At what biaxial strain in the (001) plane does the strain normal to the plane of HfSiSn2O8 (Pmmm) reach 0.38 %, within 0.07 %? We answer this with r2SCAN calculations in VASP. Keep the available settings in mind. They are -2, -1, +1 and +2 %, and nothing in between.

Our first setting is −2 %. It gives 0.69 %. With the value too high, we look to what we know: a crystal that is stretched in a plane usually gets thinner across it. This points to −1 %, which gives 0.34 %. The search ends here, after two runs, since this result meets the target within the tolerance. For exactly 0.38 %, we would need about −1.11 %, by interpolation between the runs.